Finding which of the 12 crystals of three elements has an effective hole mass of 1.01 mₑ, within 0.06 mₑ, meant calculating the candidates one after the other, which I did with PBE in Quantum ESPRESSO. The geometries come from an earlier relaxation with LDA, not from these calculations.

From earlier calculations, the band gap of each candidate is already known, as the table below shows.

| candidate | band gap (eV) |
|---|---|
| Al5GaN6 (P31m) | 3.93 |
| TiRuO3 (R3c) | 0.32 |
| Ga2AsP (P3m1) | 1.17 |
| Li5AgCl6 (C2/m) | 3.81 |
| LiBeAs (P4/nmm) | 0.96 |
| ScAlN2 (R-3m) | 0.49 |
| Sc2ZnO4 (spinel) | 3.16 |
| Sc2CdS4 (Ama2) | 1.81 |
| Ca4P2O (I4/mmm) | 1.15 |
| InAlN2 (P3m1) | 1.04 |
| ZrHf3O8 (C2/m) | 3.96 |
| Ga5As3P2 (I-4m2) | 1.17 |

In earlier results for crystals of three elements, the ones with a larger band gap mostly have a larger effective hole mass too, so I picked candidates with that in mind. The search began with Li5AgCl6, at 1.73 mₑ. Since the result was above the target, I moved to Sc2CdS4, with a smaller band gap of 1.81 eV, and got 0.61 mₑ. This was too low, which called for a larger band gap. I chose Sc2ZnO4 at 3.16 eV, and the result was 0.97 mₑ. This is therefore the crystal the search was meant to find, reached after three runs.